**Pressure as a means of adjusting the band gap of AlInCu2O4 (P2/m)**

Calculations with LDA in CP2K 2026.2 were used to find the pressure at which AlInCu2O4 (P2/m) has a band gap of 1.112 eV, within 0.005 eV. Only the settings 0, 1.5, 3 and 4.5 GPa can be computed.

We started at 0 GPa and obtained 1.048 eV. At the end of the range, the first run fell short of the target. This leaves only settings on one side as candidates. We therefore turn to 3 GPa. It gives 1.115 eV.

This meets the tolerance. In total, the search required two runs. Interpolating between the runs, exactly 1.112 eV would be reached at about 2.87 GPa.